### On the choice of biaxial strain in the (001) plane that gives Zn2SeS (P-4m2) a desired volume per atom

Calculations with Stillinger-Weber in LAMMPS 22 Jul 2025 are used to determine the biaxial strain in the (001) plane at which Zn2SeS (P-4m2) attains a volume per atom of 22.23 Å³, to within 0.06 Å³. The calculations, however, can be carried out only at the settings 0, +1.5, +3 and +4.5 %, and the answer must therefore be sought among these values.

At 0 %, the starting point, the result is 21.48 Å³. It is known that stretching a crystal usually gives it more volume. With the current value too low, this fixes the side on which the search must continue, and the run with +1.5 % returned 21.77 Å³.

A straight line through the last two runs reaches the target at about +3.9 %. The nearest available setting is +4.5 %, which gives 22.33 Å³. With the target bracketed by the runs at +1.5 % and +4.5 %, the next setting is +3 %, lying between them. It yields 22.05 Å³. Although the results for +3 % and +4.5 %, which are neighbours among the available settings, bracket 22.23 Å³, neither falls within the tolerance, and the search closes without success. The closer result belongs to +4.5 %, at 22.33 Å³, and a linear interpolation places the target at roughly +4.0 %.